This experiment determines, with PBE in VASP, the thickness of a hydrogen-capped film with (110) faces at which SiGe (zinc blende) has an electron affinity within 0.010 eV of 3.430 eV. The protocol allows calculations at 6, 7.9, 9.9 and 11.9 Å and at no intermediate or further settings.

The first run is made at 6 Å and gives 3.200 eV.

Since the result at the extreme setting was already too low, the search continues on the one remaining side with 9.9 Å, which gives 3.432 eV. This meets the target of 3.430 eV within the tolerance, and the search stops here.